Finding the pressure that gives Al2Pt (antifluorite) the wanted mean nearest-neighbour distance

To find out at which pressure the mean nearest-neighbour distance of Al2Pt (antifluorite) equals 2.5412 Å within 0.0010 Å, a series of AM05 runs was made in SIESTA. Keep in mind that results exist only at 0, 1.5, 3 and 4.5 GPa.

The search begins at 0 GPa, with a result of 2.5584 Å. So far the result is too high. We know that pressure usually brings the atoms closer together, so the search moves to 3 GPa. That run gives 2.5408 Å.

That counts as a match for the target, and the search ends here after two runs. Between the runs, an interpolated estimate for exactly 2.5412 Å is about 2.93 GPa.